The aim is to determine the biaxial strain in the (001) plane at which the mean nearest-neighbour distance of SnSiO4 (Cmmm) reaches 1.867 Å to within 0.001 Å. The question is addressed through calculations with PET-OMat-S in UPET. Runs were possible at -0.75, 0, +0.75 and +1.5 % only, and the discussion below is confined to these settings.

The first calculation, at 0 %, gives 1.853 Å. At +1.5 %, the calculation gives 1.867 Å. This setting was selected because the preceding value was too low and because stretching a crystal usually moves its atoms apart. With this result, the target of 1.867 Å is met within the tolerance, and the search concludes after two runs.